### Search for the strain along [010] under uniaxial stress that gives TiTaSiGe (Pmm2) a target mean nearest-neighbour distance

At which strain along [010] under uniaxial stress does TiTaSiGe (Pmm2) have a mean nearest-neighbour distance of 2.588 Å? A deviation of up to 0.001 Å is accepted. The search uses PBEsol calculations run in VASP 6.6.1. Runs are possible only at the following settings: -2, -1, 0, +1 and +2 %.

The first setting is 0 %. It yields 2.581 Å.
The current value is too low. It is known that stretching a crystal usually moves its atoms apart. The next setting is chosen on that basis. The run uses +2 %. It gives 2.595 Å.
A linear estimate from the last two runs gives about +1.0 %. The closest setting available is +1 %. The run there gives 2.588 Å.
The condition is fulfilled. No further runs are needed.